Using LAK in VASP, we search for the biaxial strain in the (001) plane at which the volume per atom of NaBr (rock salt) equals 24.720 Å³ to within 0.050 Å³. We should keep in mind that runs are possible only at -3.6, -2.4, -1.2 and 0 %.

We begin at 0 %, where the calculation yields 25.307 Å³. To correct a value that is too high, we use the fact that stretching a crystal usually gives it more volume. It points to -1.2 % as the next setting, for which we find 25.113 Å³. A straight line through the last two runs reaches the target at about -3.6 %. The nearest available setting is -3.6 %, which gives 24.330 Å³. Fitting a straight line to the last two points, we expect the target at about -2.4 %, so the next run is at -2.4 %, the nearest available setting. It yields 24.720 Å³. Since this is within the tolerance of the target, the search ends at this point.

The following table brings together the runs from the preceding discussion, arranged in the order in which they were done.

| strain (%) | volume per atom (Å³) |
|---|---|
| 0 | 25.307 |
| -1.2 | 25.113 |
| -3.6 | 24.330 |
| -2.4 | 24.720 |